The runs below search for the pressure that gives GaAlN2 (R3m) a c-axis lattice thermal conductivity at 300 K of 113.0 W/(m K), allowing 0.7 W/(m K) either way. They were done with PBEsol in VASP 6.6.1. The settings covered by the runs are 0, 1.5, 3 and 4.5 GPa. No other settings can be checked with this data.

The first run, at 0 GPa, gives 107.9 W/(m K).

The search started at one end of the available settings. That first value is too low, so the remaining candidates all lie on one side, and 1.5 GPa comes next. Its result is 112.8 W/(m K). This is within the tolerance, and the search ends after two runs.